The target is a minimum direct gap of 1.681 eV, with a tolerance of 0.100 eV. There are 10 crystals that contain germanium to choose from. Each minimum direct gap comes from an rSCAN calculation in GPAW 26.7.0. The input structures had been relaxed with r2SCAN.

The table below gives the known mean atomic mass of every candidate.

| candidate | mean atomic mass (u) |
|---|---|
| GeC5 (P3m1) | 22.11 |
| Mg2Ge (antifluorite) | 40.41 |
| Ge3Sn3N8 (P-6) | 49.01 |
| Si3Ge3N8 (P-6) | 29.59 |
| Ge3TeSeS (P3m1) | 76.09 |
| Si7Ge (Pm) | 33.65 |
| Hf3Ge3N8 (P-6) | 61.82 |
| BaGaGeH (P3m1) | 70.17 |
| Si2GeSnO8 (C2) | 31.29 |
| Si7Ge (Amm2) | 33.65 |

Candidates are chosen with one trend in mind. In earlier results for crystals that contain germanium, those with a higher mean atomic mass mostly show a smaller minimum direct gap.

For GeC5, the first candidate, the minimum direct gap is 2.896 eV. This is too high. So a crystal with a higher mean atomic mass is next: Mg2Ge, with 40.41 u. It gives 1.664 eV. This matches the target of 1.681 eV within the tolerance. The search ends with this crystal.